At which biaxial strain in the (001) plane does MgZn3Te4 (Amm2) reach a minimum direct gap of 1.707 eV, within 0.006 eV? This is answered with r2SCAN calculations in GPAW 26.7.0. Only the settings -0.75, 0, +0.75 and +1.5 % are available for calculation.

Run 1 is at 0 % and gives 1.819 eV.

This is above the target. Since one run gives no direction, a second is made at -0.75 %. The result is 1.825 eV.

The direction was wrong. The run at +0.75 % on the other side gives 1.770 eV.

The change was in the right direction but too small. A run further on, at +1.5 %, gives 1.705 eV.

This is within the tolerance. The search is complete.